**Biaxial strain in its plane required for a target ionisation energy in Sb2Se3 (single layer)**

Calculations with PBE in GPAW were used to find the biaxial strain in its plane at which the ionisation energy of Sb2Se3 (single layer) came to 5.28 eV, to within 0.01 eV. Runs were available for -2, -1, 0, +1 and +2 %, and only for these.

A first run was made at 0 %. It gave 5.22 eV. The value was below the target. With one run only the direction was unknown, so -1 % was tried next, giving 5.18 eV. The step had moved away from the target. The next run was therefore at +1 %, on the other side, and gave 5.26 eV. The last step went the right way but not far enough, so +2 %, further on, was run next. It gave 5.28 eV. The search ended here, since the result was within the tolerance.